**Matching a set effective electron mass within crystals that contain sodium**

The aim is to find, among 12 crystals that contain sodium, one with an effective electron mass of 0.215 mₑ, within 0.030 mₑ. Candidates are calculated one by one with PBE in VASP.

From earlier calculations, the band gap values are as follows.

```
candidate      structure  band gap (eV)
Rb3NaH4             Pmmm           2.39
NaLiNbSbS6            R3           0.59
Na4SeS              Amm2           1.36
NaLiC2                C2           3.46
NaLaTeSe             R3m           1.73
Na2PtC2            P-3m1           0.30
NaLiN2O6             R-3           2.97
Na3LiI4            P-43m           3.83
Na12CuAgAu2O8       Amm2           1.46
NaAuSe              Cmme           1.81
Na2PbO2             C2/c           1.89
NaSbO2              C2/c           1.48
```

For crystals that contain sodium, previous results link a larger band gap to a larger effective electron mass in most cases, which informs the next choice.

For NaSbO2, the first candidate, the effective electron mass comes out as 0.477 mₑ.

The value is above the target, so Na4SeS comes next. Its band gap, 1.36 eV, is smaller, and its result is 0.199 mₑ.

This crystal meets the criterion, so no further candidates are checked.